Here the search runs over 14 crystals that contain hafnium: the aim is a formation energy of -1.621 eV/atom, within 0.100 eV/atom, and each candidate is calculated on its own with PBEsol in SIESTA 5.4.2. For each candidate, the mean nearest-neighbour distance has already been calculated. Those values are as follows.

```
candidate    structure  mean nearest-neighbour distance (Å)
Hf2Nb3C5          R-3m                                2.248
HfTiGe2           Amm2                                2.643
Hf3MoN2           Amm2                                2.135
Hf2SiGeO8          I-4                                1.797
HfVP2             Imm2                                2.451
HfCrAs4             Cm                                2.567
HfNbN2          P4/mmm                                2.224
Hf6Ta           I4/mmm                                3.065
HfWSiC             R3m                                2.282
ScZr3HfAlN2       P3m1                                2.456
Ca3Hf3Sn2C2      P-4m2                                2.482
Ba2ZrHfO6        Fm-3m                                2.255
ZrHfCN             R3m                                2.285
ZrHf         CsCl type                                3.041
```

Previous results for crystals that contain hafnium suggest a useful rule: where the mean nearest-neighbour distance is larger, the formation energy is mostly higher too. The search makes use of this.

The first candidate is HfTiGe2, with a formation energy of -0.531 eV/atom. The last result is too high. Going to a smaller mean nearest-neighbour distance means ZrHfCN, with 2.285 Å, and its result is -1.657 eV/atom. This crystal is the one the search set out to find.